# A search over pressure for a chosen band gap of ZrHf2O6 (Immm)

The aim was to find the pressure at which the band gap of ZrHf2O6 (Immm) reached 3.528 eV, within 0.006 eV. This was done with PBEsol calculations in VASP. The calculations were restricted to the settings 0, 3, 6 and 9 GPa, and no other values were accessible.

A first run was made at 3 GPa and gave 3.539 eV. The value was too high. Since one run alone did not show which way to go, a second run followed at 9 GPa, giving 3.593 eV. Since the last step had led away from the target, the search turned to the other side, to 0 GPa, which gave 3.511 eV. The target of 3.528 eV lay between the results for 0 GPa and 3 GPa, which were neighbouring settings, but neither result was within the tolerance. The closer of the two was 3 GPa, with 3.539 eV. A straight line between the two results reached the target at about 1.8 GPa.